We look among 13 crystals that contain molybdenum for one with a maximum zone-centre phonon frequency without LO shift of 266.9 cm⁻¹, within 20.0 cm⁻¹. The maximum zone-centre phonon frequency without LO shift is calculated with PBEsol in the unnamed code, one candidate after another. For each candidate, the volume per atom is already known from earlier calculations, and we list it below.

| candidate | structure | volume per atom (Å³) |
|---|---|---|
| NbMoN2 | Pnnm | 10.186 |
| TiMo2SiC4 | P3m1 | 12.100 |
| ZrMo2CN2 | P3m1 | 10.647 |
| Mo5B6 | Cmmm | 9.727 |
| ZrHf2MoPb2 | Immm | 21.686 |
| AlNi2Mo | Heusler | 12.464 |
| Zr3MoN4 | P-6m2 | 11.228 |
| CuRuMo2 | P4mm | 13.960 |
| MoSiGe | I4mm | 14.040 |
| W3MoO12 | P4 | 13.511 |
| CuMo | P4/mmm | 13.341 |
| AgMo | Cmmm | 15.750 |
| RuMo | P4/mmm | 14.343 |

For crystals that contain molybdenum, earlier results indicate that the maximum zone-centre phonon frequency without LO shift is mostly lower where the volume per atom is larger. The choice of candidates follows this trend.

1. We begin with RuMo, whose maximum zone-centre phonon frequency without LO shift comes out at 213.9 cm⁻¹.
2. Since the value is too low, we choose CuRuMo2, which has a smaller volume per atom of 13.960 Å³. The calculation yields 232.3 cm⁻¹.
3. We are below the target, so a crystal with a smaller volume per atom comes next. For CuMo, with 13.341 Å³, the value is 257.6 cm⁻¹.

This crystal therefore meets the target of 266.9 cm⁻¹ within the tolerance, and the search ends after three runs.